Using GPAW at the PBEsol level, I search for the biaxial strain in the (001) plane that brings the band gap of CeO2 (fluorite) to 1.975 eV, with a tolerance of 0.007 eV. Calculations were feasible at -2, -1, 0, +1 and +2 % and at no other setting.

I start at 0 % and obtain 1.949 eV.
This is too low, and a single run does not show which direction to take, so I run a second calculation at -1 %. It gives 1.974 eV.
The result agrees with 1.975 eV within the tolerance, which concluded the search. In total I made two runs.